At which pressure does the minimum direct gap of MgPbTeSe (P3m1) come to 1.632 eV, within 0.030 eV? This was determined from HSE06 calculations in VASP 6.6.1. Geometries were taken from a previous relaxation with PBEsol. Runs can only be performed at the following settings: 0, 1.5, 3 and 4.5 GPa.

The initial run was done at 0 GPa and yields 2.000 eV.

1.5 GPa was taken next, giving 1.802 eV. This follows because the first run, made at an extreme setting, was too high, so only settings on one side were left.

A linear estimate from the last two runs puts the target at about 2.8 GPa. The closest setting available, 3 GPa, was used and gives 1.632 eV.

The target of 1.632 eV is thus met within tolerance, and the search stops here.

The table below lists every run mentioned above, in the sequence in which the runs were made.

| pressure (GPa) | minimum direct gap (eV) |
|---|---|
| 0 | 2.000 |
| 1.5 | 1.802 |
| 3 | 1.632 |